**Crystals of space group Cmc2_1 screened by band gap**

The task: among 8 crystals of space group Cmc2_1, find one whose band gap is 4.357 eV, within 0.200 eV. We run HSE06 in VASP 6.6.1 for one crystal at a time. The structures used here come from an earlier relaxation with PBEsol. Each candidate comes with a known mean atomic mass, listed here:

```
candidate  mean atomic mass (u)
Li2SiO3                    15.0
MgCd2Se2S                  73.2
Ba2YGaS5                   66.0
Cu2SiO3                    33.9
Si2As2O                    44.4
Ge2As2O                    62.2
Al2O3                      20.4
Ag2GeS3                    64.1
```

Among crystals of space group Cmc2_1, a higher mean atomic mass mostly goes with a smaller band gap, according to earlier results. That helps us pick the next candidate.

Our first calculation is for Li2SiO3. It gives 7.091 eV.

The result is too high. We move to a higher mean atomic mass and take Si2As2O (44.4 u). It gives 1.722 eV.

A linear estimate through the last two points gives a mean atomic mass of about 30.0 u. Among the remaining crystals, Cu2SiO3 is nearest (33.9 u). We get 2.963 eV.

A straight line through the last two results puts the target at a mean atomic mass of about 22.1 u. Of the crystals left, Al2O3 comes nearest, at 20.4 u. It gives 5.995 eV.

So far the results point to a window. The wanted crystal should have its mean atomic mass between 20.4 u and 33.9 u. That follows from the data and from the rule we searched by. But no untried candidate sits in that window, so the search closes empty. Closest so far: Cu2SiO3, with 2.963 eV.